Screening films with (10-10) faces for a specified surface energy

Among 12 films with (10-10) faces, a surface energy of 1.8 J/m² (tolerance 0.1 J/m²) is sought. Each candidate is calculated in turn with MACE-MPA-0 using MACE 0.3.16.

Previously calculated mean nearest-neighbour distance for each candidate:

\begin{tabular}{lrrr}
\hline
candidate & crystal structure & film & mean nearest-neighbour distance (Å) \\
\hline
Ti2CO(10-10) & R-3m & 3.5 Å & 1.9932 \\
In6Sb3AsP2(10-10) & P31m & 6.7 Å & 2.6269 \\
HgTe(10-10) & wurtzite & 15.9 Å & 2.8405 \\
InTe(10-10) & NiAs type & 15.0 Å & 3.1048 \\
TaN(10-10) & P-62m & 7.4 Å & 2.0679 \\
InN(10-10) & wurtzite & 12.4 Å & 2.1468 \\
MgTe(10-10) & wurtzite & 8.0 Å & 2.7457 \\
NiCu(10-10) & R-3m & 4.3 Å & 2.4127 \\
Al(10-10) & P6\_3/mmc & 9.9 Å & 2.8258 \\
Ti2CN(10-10) & P-3m1 & 5.2 Å & 2.0578 \\
CaAg4Bi2(10-10) & R-3m & 4.2 Å & 2.9089 \\
HgSe(10-10) & P3\_121 & 13.5 Å & 2.5610 \\
\hline
\end{tabular}

Trend from earlier results, limited to films with (10-10) faces: larger mean nearest-neighbour distance, mostly lower surface energy. Candidates are picked accordingly.

Starting with Ti2CN(10-10) gives a surface energy of 2.8 J/m².

The result exceeds the target. Next is a crystal with a larger mean nearest-neighbour distance, HgSe(10-10) (2.5610 Å), which gives 0.2 J/m².

A linear estimate from the last two results gives a mean nearest-neighbour distance of about 2.2513 Å. The closest remaining candidate is InN(10-10) (2.1468 Å), which yields 1.3 J/m².

Since the value is below the target, a candidate with a smaller mean nearest-neighbour distance follows: TaN(10-10), at 2.0679 Å. Result: 1.8 J/m².

It matches the target of 1.8 J/m². Search complete after four runs.